## Searching among crystals of two elements for a given elastic constant C11

Which of 13 crystals of two elements has an elastic constant C11 of 68.45 GPa, within 10.00 GPa? The elastic constant C11 is calculated with WC in SIESTA 5.4.2, one candidate at a time. Values of the volume per atom from earlier calculations are given below for all candidates.

```
candidate             volume per atom (Å³)
Mg2Ge (antifluorite)                  21.8
VZn3 (Cu3Au type)                     13.2
Pd3Ru (Cu3Au type)                    14.3
HgSe2 (Pa-3)                          25.0
GeS2 (P3_121)                         22.7
SnO2 (P4_2/mnm)                       12.4
MoSi2 (P6_222)                        13.4
CdS (rock salt)                       19.6
NbSi2 (I4/mmm)                        14.6
GaAs (zinc blende)                    23.2
Li3As (P6_3/mmc)                      16.2
TaFe3 (Fm-3m)                         12.5
Cu2Ru (antifluorite)                  15.1
```

The choice is guided by earlier results for crystals of two elements. In these, a larger volume per atom mostly accompanies a lower elastic constant C11.

The search starts with TaFe3, which gives 311.81 GPa. Since the value is too high, the search moves to a larger volume per atom. Mg2Ge, with 21.8 Å³, gives 118.71 GPa. The last two results, taken on a straight line, point to a volume per atom near 24.2 Å³. The next candidate is therefore HgSe2, at 25.0 Å³, which gives 71.56 GPa. The target was 68.45 GPa. This crystal meets it within the tolerance, so the search stops here.